On the biaxial strain in the (110) plane required for a specified maximum atomic spin moment in TiVO4 (I-4m2)

The question considered here is which biaxial strain in the (110) plane brings the maximum atomic spin moment of TiVO4 (I-4m2) to 0.84 μB, to within 0.01 μB. It is answered by calculations in VASP 6.6.1 with PBEsol. Runs were possible at -2.4, -1.2, 0, +1.2 and +2.4 % only, and the discussion below is confined to these settings.

At 0 %, the initial calculation yields a value of 0.90 μB. As the value exceeds the target and the direction of change is not yet known, a second run is carried out at -1.2 %. It gives 0.87 μB. A linear estimate based on the last two runs places the target near -2.4 %. The closest setting that can be used is -2.4 %, and there the result is 0.84 μB. This meets the target: at -2.4 %, the value is 0.84 μB, after three runs in total.